I look among 10 crystals of space group I4/mmm for one with a mean nearest-neighbour distance of 2.840 Å, within 0.020 Å. Each candidate is calculated separately with rVV10 in VASP. The following table gives the known mean atomic mass of every candidate.

| candidate | mean atomic mass (u) |
|---|---|
| Al2Pt | 83.01 |
| Al2Ru | 51.68 |
| InAg4Sn2Sb | 113.19 |
| ZnPb2Br6 | 106.58 |
| Al2Cu | 39.17 |
| LaNi2Si2 | 62.49 |
| ZnPb2F6 | 65.97 |
| InCo2Ni | 72.84 |
| Sn | 118.71 |
| ZnPb2Cl6 | 76.94 |

Among crystals of space group I4/mmm, earlier results show that a higher mean atomic mass mostly comes with a larger mean nearest-neighbour distance. So I use the mean atomic mass to decide which candidate to try.

I begin the search with ZnPb2F6 and obtain 2.241 Å. The result is below the target. I therefore choose Sn, with a higher mean atomic mass of 118.71 u, and get 3.353 Å. This is too high, so I take a crystal with a lower mean atomic mass next: InCo2Ni, whose mean atomic mass is 72.84 u. It gives 2.635 Å. I draw a straight line through the last two points and read off a mean atomic mass of about 85.94 u. Among those left, Al2Pt (83.01 u) is nearest, and I get 2.619 Å. The result for Al2Pt moved away from the target, against the rule of thumb, so mean atomic mass is not all that counts. I continue the search. Since the value is too low, I move to ZnPb2Br6, whose mean atomic mass is higher at 106.58 u. The result is 2.845 Å. This is the crystal I was after, which ends the search.